This section finds the strain along [001] under uniaxial stress that gives RbCaIBr2 (Pmma) a transverse strain of -0.4 %. The tolerance is 0.1 %. PBE calculations in VASP 6.6.1 are used. Only the settings -2.4, -1.2, +1.2 and +2.4 % can be used.

The search begins at -1.2 %, which gives 0.4 %. The value so far is too high. Since a crystal that is stretched in one direction usually shrinks across it, the next setting is +2.4 %. It gives -0.7 %. A linear estimate from the last two runs puts the target near +1.4 %. We run at +1.2 %, the closest setting, and get -0.4 %. At +1.2 %, the result of -0.4 % lies within tolerance of the target. The search ends here.

Runs, in the order they were made:

| strain (%) | transverse strain (%) |
|---|---|
| -1.2 | 0.4 |
| 2.4 | -0.7 |
| 1.2 | -0.4 |